The density of states near the Fermi level of GaFe2As (P2_1) depends on the biaxial strain in the (001) plane. Which biaxial strain in the (001) plane gives 1.039 states/eV per atom, within 0.005 states/eV per atom? optB88-vdW calculations in SIESTA are used to find out. Before these calculations, all structures had been relaxed with LDA. Runs are available only at -2, -1, 0, +1 and +2 %.

The first run is at −2 %. It gives 0.982 states/eV per atom. The first run used the setting at the end of the range, and its value was too low. Only settings on one side remain. The next run uses −1 % and gives 0.999 states/eV per atom. A straight line through the last two runs reaches the target at about +1.4 %. The nearest setting available is +1 %. It gives 1.049 states/eV per atom. The target lies between the results at −1 % and +1 %. So the next run is at 0 %, between them. It gives 1.022 states/eV per atom. Neither 0 % nor +1 % gives a result within the tolerance, though 1.039 states/eV per atom lies between the two. The best available is +1 %, which gives 1.049 states/eV per atom. Interpolating linearly gives about +0.6 % for the target.